Which of 8 films that contain titanium comes to a density of states near the Fermi level of 0.38 states/eV per atom, within 0.03 states/eV per atom, was determined through successive PBE calculations in Quantum ESPRESSO, one candidate per run.

The table below lists the candidates together with their mean nearest-neighbour distance, taken from earlier calculations.

| candidate | crystal structure | film | mean nearest-neighbour distance (Å) |
|---|---|---|---|
| TiNb2Mo(010) | – | 9 Å, Ti at the surface | 2.7597 |
| TiSi(010) | Cmmm | 4.2 Å | 2.6294 |
| Hf2TiCN2(010) | Imm2 | 4.5 Å | 2.1621 |
| TiAl4Mo(100) | P2/m | 6.1 Å | 2.6931 |
| Ti3CN2(001) | Immm | 18.2 Å | 2.0961 |
| ZrTi2N3(001) | Immm | 9.3 Å | 2.1039 |
| TiCu(110) | P4/nmm | 4.4 Å | 2.5059 |
| ZrTiGe2(11-20) | R-3m | 3.8 Å | 2.5429 |

Earlier results for films that contain titanium show that those with a larger mean nearest-neighbour distance mostly have a higher density of states near the Fermi level, and this trend guided the choice.

The initial candidate, TiAl4Mo(100), has a calculated density of states near the Fermi level of 0.64 states/eV per atom.

The result lies above the target, and the search moves to a smaller mean nearest-neighbour distance. For ZrTiGe2(11-20) (2.5429 Å) the calculation yields 0.92 states/eV per atom.

The value for ZrTiGe2(11-20) departs from the expected trend, and the mean nearest-neighbour distance is therefore not all that counts. As the value is above the target, Hf2TiCN2(010) is chosen next for its smaller mean nearest-neighbour distance of 2.1621 Å, and it gives 0.49 states/eV per atom.

As the value is above the target, Ti3CN2(001) is chosen next for its smaller mean nearest-neighbour distance of 2.0961 Å, and it gives 0.38 states/eV per atom.

This crystal is therefore the one that was sought, and the search ended there.